## Finding the pressure that gives SiGe2 (Imm2) a chosen lattice parameter b

Runs with PBEsol in VASP are used to find the pressure that brings the lattice parameter b of SiGe2 (Imm2) to 11.665 Å, within 0.020 Å. The choice is limited to 0, 2, 4 and 8 GPa, since runs are possible only there.

The first result, at 0 GPa, is 11.838 Å. 4 GPa comes next and gives 11.656 Å. It was chosen because the value so far is too high and pressure usually shortens the lattice parameters. This meets the target of 11.665 Å within the tolerance after two runs.